Let me now determine at which pressure the mean nearest-neighbour distance of Ga2In2SbAs2P (C2) equals 2.436 Å to within 0.003 Å. I calculate it with PBEsol, running GPAW 26.7.0. Keep in mind that the only settings I am able to compute are 0, 2, 4 and 6 GPa.

Starting at 0 GPa, I find 2.482 Å.

Since the value is too high and pressure usually brings the atoms closer together, I shift to 4 GPa. The result there is 2.435 Å.

That is within the tolerance, so I stop here.